At which biaxial strain in the (110) plane does the mean nearest-neighbour distance of Sr2ZrSnO6 (I4/m) reach 2.192 Å, to within 0.002 Å? We answer this with PBE calculations in CP2K. Runs are possible only at the following settings: -2, -1, 0, +1 and +2 %.

We start at +1 % and obtain 2.216 Å. Our value is too high. It is known that stretching a crystal usually moves its atoms apart. Following that, we try 0 % and obtain 2.208 Å.

From the last two runs, a linear estimate places the target at about -2.0 %. At -2 %, the nearest available setting, we obtain 2.178 Å. A straight line through the two latest results hits the target at about -1.1 %. The closest setting is -1 %, with a result of 2.193 Å. This result is close enough to 2.192 Å, so we stop here.